**Matching a set minimum direct gap within crystals that contain arsenic**

Using PBE in Quantum ESPRESSO, the minimum direct gap is calculated candidate by candidate until one of the 11 crystals that contain arsenic comes within 0.08 eV of 0.70 eV.

Each candidate's formation energy comes from earlier calculations and is shown in the following table.

| candidate | structure | formation energy (eV/atom) |
|---|---|---|
| Al2AsP | P2_13 | -0.39 |
| Zr4Co4Sb3As | P-43m | -0.75 |
| AlAsO4 | P3_221 | -1.91 |
| Al3Ga2As2P3 | Cm | -0.50 |
| Al2AsP | R3m | -0.55 |
| Cs3SbAsCl9 | P3m1 | -1.42 |
| Al4GaAs5 | I-4 | -0.46 |
| AlGa5As2P4 | P3m1 | -0.27 |
| Na2Mn2AsP | P4mm | -0.47 |
| Al3In2As3N8 | Pm | -0.14 |
| LaAsO3 | P2_1/m | -2.40 |

Guided by earlier results for crystals that contain arsenic, the search assumes that a higher formation energy mostly means a smaller minimum direct gap.

The search begins with Zr4Co4Sb3As, which gives 1.27 eV. With the result too high, Al2AsP (P2_13) follows, having a higher formation energy of -0.39 eV/atom. It gives 0.68 eV. This crystal is the one that was looked for, found after two runs.